Locating a required net spin moment per atom among crystals that contain tin

Problem: 11 crystals that contain tin are candidates for a net spin moment per atom of 1.884 μB, within 0.070 μB. We calculate them one by one with r2SCAN in VASP 6.6.1. A separate method, PBEsol, was used to relax the structures first. Below, density of states near the Fermi level for each candidate, taken from earlier calculations.

| candidate | DOS within 0.2 eV of the Fermi level (states/eV per atom) |
|---|---|
| ZnCu2SnO4 (P-3m1) | 0.371 |
| MnFeSn (P6_3/mmc) | 1.078 |
| YRu3Sn2 (P6/mmm) | 0.822 |
| V2SnPbO6 (Fm-3m) | 0.307 |
| CaMnSn (P4/nmm) | 0.590 |
| GaFe6Sn (P4/mmm) | 0.414 |
| CdCuSn2O6 (R3) | 0.352 |
| TiSi2SnC2 (Imm2) | 0.365 |
| BaMn2SnO6 (P4/mmm) | 0.211 |
| FeSn2 (I4/mcm) | 0.432 |
| MnCo3Sn3Pb (R3) | 0.572 |

For crystals that contain tin, earlier results show that those with a higher density of states near the Fermi level mostly have a larger net spin moment per atom, so the choice follows density of states near the Fermi level.

Candidate 1 is ZnCu2SnO4, which gives 0.072 μB.

To bring the value up, we choose a higher density of states near the Fermi level. MnFeSn has 1.078 states/eV per atom and gives 1.893 μB.

This is the one looked for. It agrees with 1.884 μB within the tolerance.